The mean nearest-neighbour distance of ScZrNi3Ru3 (P-4m2) depends on the pressure. We look for the pressure that gives 2.6264 Å, within 0.0020 Å. For this we run PBEsol calculations in VASP. The calculations can be done only at 0, 2.5, 5 and 7.5 GPa.

The first setting tried is 0 GPa. It yields 2.6488 Å.

The result so far is too high. We know that pressure usually brings the atoms closer together. So the next run uses 5 GPa. It gives 2.6264 Å. This result matches 2.6264 Å within the tolerance. So the search is complete.